At what biaxial strain in the (110) plane does BAs (zinc blende) attain a volume per atom of 14.17 Å³, to within 0.04 Å³? Calculations with AM05 in VASP are used to answer this. Calculations are available only at the following settings: -1.2, 0, +1.2 and +2.4 %.

The first run, at 0 %, gives 13.61 Å³.

So far the value is too low. It is known that stretching a crystal usually gives it more volume. The search therefore moves to +1.2 %, and the result is 13.90 Å³.

Drawing a straight line through the two most recent points, one expects the target at roughly +2.3 %. The run at +2.4 %, the nearest available setting, gives 14.19 Å³.

With this result inside the tolerance, the search is complete after three runs.